## Search for a target minimum direct gap among crystals that contain zinc

The aim is to find, among 10 crystals that contain zinc, a crystal whose minimum direct gap equals 2.00 eV to within 0.20 eV. Candidates are evaluated successively by LAK calculations with VASP 6.6.1. Prior to these calculations, all structures had been relaxed using PBE. For every candidate, the mean atomic mass is available beforehand and is summarized in the table.

```
candidate         mean atomic mass (u)
Zn3AlInO6 (R3m)                  39.45
ZnO (wurtzite)                   40.69
MgHfZn3O6 (R3m)                  44.99
ZnSiO3 (C2/m)                    28.29
Zn3SiO5 (R3m)                    33.80
ZnSO4 (F-43m)                    26.91
Zn2P2O7 (C2/m)                   27.70
ZnO (P6_3mc)                     40.69
MgZn3HgSe5 (R3m)                 81.59
ZnCdO2 (P-4m2)                   52.45
```

Among crystals that contain zinc, previous calculations indicate that a higher mean atomic mass generally accompanies a smaller minimum direct gap, and the selection is made accordingly.

1. The first candidate is ZnO (wurtzite), with a calculated minimum direct gap of 1.38 eV.
2. The value lies below the target. The next candidate, Zn3SiO5, has a lower mean atomic mass of 33.80 u and gives 1.82 eV.

This crystal is therefore the one sought, and the search ends after two runs.